The goal here is to find the strain along [100] under uniaxial stress at which BaSrTi2O6 (Pmm2) has a minimum direct gap of 2.12 eV, within 0.01 eV. We answer this with PBEsol, using VASP. The set of allowed settings is limited to 0, +0.75, +1.5 and +2.25 %.

At 0 %, the first run gives a value of 2.16 eV.

The first run was made at an extreme setting, and the result was above the target. This leaves settings on one side only. We therefore try +1.5 % next and obtain 2.08 eV.

A straight line through the last two runs reaches the target at about +0.75 %. The nearest available setting is +0.75 %, which gives 2.12 eV.

This is within the tolerance, so the search ends after three runs.